**A target volume per atom among crystals of space group Amm2 that contain phosphorus**

I wanted to find which of 10 crystals of space group Amm2 that contain phosphorus has a volume per atom of 27.180 Å³, within 0.600 Å³, calculating the volume per atom for one candidate at a time with LDA in SIESTA 5.4.2. The candidates and their known mean atomic mass are as follows.

| candidate | mean atomic mass (u) |
|---|---|
| MoPN3 | 34 |
| SiPN3 | 20 |
| AlIn3SbAs2P | 84 |
| AlIn3SbP3 | 73 |
| Ga4SbP3 | 62 |
| Al4As3P | 45 |
| TaNb5P6 | 69 |
| SnPN3 | 38 |
| In4As3P | 89 |
| Ga4As3P | 67 |

To choose among the candidates, I rely on earlier results for crystals of space group Amm2 that contain phosphorus, which show that those with a higher mean atomic mass mostly have a larger volume per atom.

My first calculation was for MoPN3. It gave 13.145 Å³.

Since the value falls short of the target, I took AlIn3SbAs2P, whose mean atomic mass is higher at 84 u. The result was 27.234 Å³.

That matches the target of 27.180 Å³ within the tolerance, so this is the crystal I was after.